The goal here is to find, among 14 crystals of three elements, a crystal with a band gap of 3.365 eV, within 0.100 eV. Each candidate is calculated separately with PBEsol+D3(BJ) in GPAW.

We start from the formation energy of each candidate, which earlier calculations have already provided:

```
candidate  structure  formation energy (eV/atom)
AlGa2N3       Cmc2_1                       -0.90
NaInH4          R-3m                        0.17
AlInP2         P-4m2                       -0.33
CsSnAs        P6_3mc                       -0.43
Al2GaN3       Cmc2_1                       -1.20
Ga2InN3         P3m1                       -0.36
Na5Li3O4       P-43m                       -1.45
ZnSnN2           R3m                       -0.02
GaInSb2         P3m1                       -0.01
MgCdSe2         P3m1                       -0.83
Mg2PCl           R3m                       -0.83
Ag3IO          Pm-3m                       -0.09
Ga3AsP2         P3m1                       -0.31
Ga3AsP2        P-4m2                       -0.31
```

In earlier results for crystals of three elements, the formation energy and the band gap mostly move in opposite directions, so a higher formation energy points to a smaller band gap. This guides the choice. The first candidate is AlInP2, with a band gap of 1.448 eV. Since the result is below the target, we look for a lower formation energy. Al2GaN3, at -1.20 eV/atom, gives 3.369 eV. With a result this close to 3.365 eV, this crystal is the answer, found after two runs.